At which strain along [0001] under uniaxial stress does the uniaxial stress of AlCuAg (P3m1) reach 2.2 GPa, within 0.4 GPa? I answer this question with PET-OMAD-S calculations in UPET 0.3.1. For this question, I am limited to -2.4, -1.2, +1.2 and +2.4 %.

The first run, at -1.2 %, gives -2.1 GPa. My result is too low at this point. Since more stretching needs more tensile stress, the next setting should be +1.2 %. It gives 2.1 GPa. That is close enough to the target of 2.2 GPa, and I stop after two runs.